The target is a mean nearest-neighbour distance of 2.572 Å, with a tolerance of 0.020 Å. There are 14 crystals that contain nickel to choose from. We calculate them one at a time, with PBE in the unnamed plane-wave code.

The mean atomic mass does not need to be calculated. The table below gives it for every candidate.

| candidate | structure | mean atomic mass (u) |
|---|---|---|
| In3Ni2 | P-3m1 | 92.4 |
| MnFeNi6 | Fm-3m | 57.9 |
| Ni6Cu2PdSn3 | P-3m1 | 78.5 |
| Ni3PdSi4 | P2_1/m | 49.4 |
| Al12Ni2Rh6Ir3Ru | Fmm2 | 72.3 |
| Ni8Si7Ge | Pm | 46.2 |
| CoNiGe2 | Pmc2_1 | 65.7 |
| NiCuAg4Ge2 | Pmm2 | 87.4 |
| FeNi4Pt2 | R-3m | 97.3 |
| Ni3Ag3Sn2 | P-4m2 | 92.1 |
| NiPdSi | P-62m | 64.4 |
| Ga3Fe3Co4Ni2 | P-3m1 | 60.8 |
| NiCu2PtSi4 | Pm | 61.7 |
| Ni3Pb2S2 | R-3m | 93.5 |

Here is a useful pattern from earlier results. Among crystals that contain nickel, the mean nearest-neighbour distance is mostly larger when the mean atomic mass is higher. This guides the search. First we calculate NiCuAg4Ge2. The result is 2.698 Å. This result is too high. So we pick a crystal with a lower mean atomic mass. We choose Al12Ni2Rh6Ir3Ru, whose mean atomic mass is 72.3 u. It gives 2.563 Å. This crystal fits. The search is over.